The work function of 9 films that contain mercury is calculated one by one with PBE in VASP until one comes within 0.1 eV of 2.8 eV.

The following table lists the mean nearest-neighbour distance of each candidate, taken from earlier calculations.

| candidate | crystal structure | film | mean nearest-neighbour distance (Å) |
|---|---|---|---|
| NaHg(001) | Cmcm | 8.0 Å | 3.1435 |
| LaHg(110) | CsCl type | 11.1 Å | 3.3068 |
| GaHg(001) | P2_13 | 8.6 Å | 2.7609 |
| ZnHg(001) | – | 8 Å, Zn at the surface | 2.7255 |
| Ni2HgSi(110) | P4/mmm | 8.1 Å | 2.4352 |
| KHg2(110) | Imma | 6.7 Å | 3.3127 |
| MgHg2(110) | I4/mmm | 13.8 Å | 2.9766 |
| ZnHgO2(110) | Cmmm | 12.2 Å | 2.0330 |
| MgNi4HgSi2(110) | – | 8 Å, Mg at the surface | 2.4147 |

Since earlier results for films that contain mercury show that those with a larger mean nearest-neighbour distance mostly have a smaller work function, the mean nearest-neighbour distance of each candidate offered a guide to where its work function would lie. For the first candidate, MgHg2(110), the calculated work function is 4.0 eV. With the value too high, a candidate with a larger mean nearest-neighbour distance follows. LaHg(110), whose mean nearest-neighbour distance is 3.3068 Å, gives 3.0 eV. The result is too high. Turning to a larger mean nearest-neighbour distance, the next candidate is KHg2(110) (3.3127 Å), which gives 2.8 eV. The search ends here, as this crystal is the one that was looked for.